At which pressure does the mean nearest-neighbour distance of TiO2 (P6_3/mmc) reach 1.8001 Å, within 0.0020 Å? We answer this with Buckingham calculations in LAMMPS. Only 0, 2, 4, 6 and 8 GPa are available as settings for the runs.

We begin with 0 GPa, which gives 1.8381 Å.
With the value too high, we turn to 2 GPa, because pressure usually brings the atoms closer together. This run gives 1.8238 Å.
From the last two runs, a linear estimate gives about 5.3 GPa. The nearest setting we can use is 6 GPa, and it gives 1.7995 Å.
With this result inside the tolerance, the search is complete.